### Which strain along [001] under uniaxial stress gives Ba3SnO (Pm-3m) the density we want?

At which strain along [001] under uniaxial stress does the density of Ba3SnO (Pm-3m) reach 5.74 g/cm³, within 0.01 g/cm³? We answer this with PBEsol calculations in VASP. The settings you can choose from are -3, -1.5, 0, +1.5 and +3 %, and nothing in between can be run.

The calculation at 0 % comes out at 5.80 g/cm³. The current value is too high. We know that stretching a crystal usually lowers its density. That points to +3 % as the next setting, and it gives 5.71 g/cm³. Fitting a straight line through the last two runs gives about +2.0 % for the target. The next run is therefore at +1.5 %, the nearest available setting, and gives 5.76 g/cm³. The target of 5.74 g/cm³ sits between the results for +1.5 % and +3 %, but no setting lies between these two, and neither result is within the tolerance. The closest is +1.5 %, with 5.76 g/cm³. A straight line through both results hits the target at about +2.1 %.